Among 10 crystals that contain silicon, an elastic constant C11 of 192.8 GPa, within 8.0 GPa, is sought. Each candidate is calculated in turn with SevenNet-l3i5 in SevenNet.

For each candidate, the volume per atom from earlier calculations is:

```json
[
  {"candidate": "SiSn3C4 (P-43m)", "volume per atom (Å³)": 14.714},
  {"candidate": "Zr3Co3SiGe2 (P-6)", "volume per atom (Å³)": 15.312},
  {"candidate": "Ni2Pd2SiGe (P-6)", "volume per atom (Å³)": 13.264},
  {"candidate": "Hf2SiSnO8 (I-4m2)", "volume per atom (Å³)": 12.192},
  {"candidate": "CoIrSi (P6_3/mmc)", "volume per atom (Å³)": 12.374},
  {"candidate": "CoPtSi2Ge2 (R-3m)", "volume per atom (Å³)": 15.379},
  {"candidate": "CoNi3Pt2Si6 (P4mm)", "volume per atom (Å³)": 12.510},
  {"candidate": "SiGe2 (fluorite)", "volume per atom (Å³)": 19.671},
  {"candidate": "Si5SnC6 (P3m1)", "volume per atom (Å³)": 11.428},
  {"candidate": "NiPd2SiGe2 (P-4m2)", "volume per atom (Å³)": 15.203}
]
```

For crystals that contain silicon, earlier results link a larger volume per atom to a lower elastic constant C11 in most cases. The choice follows this rule. First candidate: SiGe2. Its elastic constant C11 comes out as 63.8 GPa. The value falls short of the target, so the next candidate has a smaller volume per atom. CoPtSi2Ge2, at 15.379 Å³, gives 150.5 GPa. Drawing a straight line through the two most recent results points to a volume per atom of roughly 13.285 Å³. Among the candidates left, Ni2Pd2SiGe lies closest, at 13.264 Å³, and its calculation returned 222.1 GPa. Following a linear estimate, the target should lie at a volume per atom of about 14.129 Å³. No remaining crystal is closer to this than SiSn3C4, at 14.714 Å³. Its result is 193.0 GPa. SiSn3C4 gives 193.0 GPa, which meets the target. The search took four runs.